Calculations with r2SCAN in VASP 6.6.1 are used to find the pressure that gives GaAl3N4 (P-4m2) a density of 4.30 g/cm³, with a tolerance of 0.02 g/cm³. Runs are available at 0, 5, 10, 15 and 20 GPa and at no intermediate or further settings.

The run at 0 GPa is the first and gives 4.02 g/cm³.

The result so far is too low. Since pressure raises the density, the next run used 10 GPa, which gave 4.21 g/cm³.

A straight line through the last two runs reaches the target at about 14.7 GPa. The nearest available setting is 15 GPa, which gives 4.29 g/cm³.

This meets the target within the tolerance. The search stops here, with three runs made in total.